Among 11 crystals of three elements, one with a band gap of 1.4 eV is sought. The tolerance is 0.1 eV. Candidates are calculated one after another with PBE+D3(BJ) in VASP 6.6.1. These calculations start from structures relaxed with PBEsol.

Each candidate appears below with its known mean atomic mass.

| candidate | structure | mean atomic mass (u) |
|---|---|---|
| SiGe3O8 | R-3 | 31 |
| K6ICl5 | Cmmm | 45 |
| Al2AsP | Cm | 40 |
| SiGe5N8 | I-4 | 36 |
| CsSeO4 | I4_1/amd | 46 |
| Ga4Sb3As | P-43m | 90 |
| GaIn2P3 | Imm2 | 65 |
| GaIn2Sb3 | P3m1 | 111 |
| CdZnS2 | P3m1 | 60 |
| Ag4SO | P-43m | 80 |
| SiGeO4 | P2_1/c | 27 |

Among crystals of three elements, a higher mean atomic mass mostly goes with a smaller band gap. The search uses this to pick candidates.

The first candidate is SiGe3O8. Its band gap comes out as 1.7 eV.

Too high a value calls for a higher mean atomic mass. The next candidate is SiGe5N8, at 36 u. The result is 2.1 eV.

The result for SiGe5N8 moved away from the target, against the rule of thumb. So the mean atomic mass is not all that counts. The search goes on. To bring the value down I take CsSeO4, whose mean atomic mass of 46 u is higher. It yields 0.0 eV.

The last two results define a straight line. It reaches the target at a mean atomic mass of about 39 u. Al2AsP is nearest among those left, at 40 u, and it gives 1.4 eV.

The result matches the target of 1.4 eV within the tolerance. The search ends with this crystal.